## Finding the pressure that gives Ti2SnPbO6 (P4/mmm) the wanted lattice parameter c

To find at which pressure the lattice parameter c of Ti2SnPbO6 (P4/mmm) comes to 7.871 Å, within 0.008 Å, we ran calculations with PBE in VASP. Only the settings 0, 3, 6 and 12 GPa can be used for the calculations.

The search begins at 0 GPa. The result is 7.915 Å. The value so far is too high. Since pressure usually shortens the lattice parameters, the next run moves to 6 GPa, which gives 7.830 Å. The straight line through the last two points crosses the target at about 3.1 GPa. Running at 3 GPa, the closest available setting, gives 7.871 Å. That result is close enough to 7.871 Å, and the search stops.